**Share of Si replaced by Ge as a control parameter for the density of Pd3PtSi4 (Cmc2_1)**

Calculations at the PET-OMat-S level with UPET were used to find the share of Si replaced by Ge for which the density of Pd3PtSi4 (Cmc2_1) equals 8.82 g/cm³ to within 0.07 g/cm³. Runs can be performed only at the settings 0, 25, 50, 87.5 and 100 %, and no intermediate values are accessible.

The first calculation, performed at 25 %, yielded 8.96 g/cm³. The first result is above the target, so a second point at 87.5 % was calculated to find the direction of change. A value of 9.83 g/cm³ was obtained. The result moved away from the target. A run at 0 %, on the other side, gave 8.59 g/cm³. Although the target of 8.82 g/cm³ is bracketed by the results for the neighbouring settings 0 % and 25 %, both deviate from it by more than the tolerance. The best agreement is found for 25 %, with 8.96 g/cm³. By linear interpolation, the target would be reached at roughly 16 %.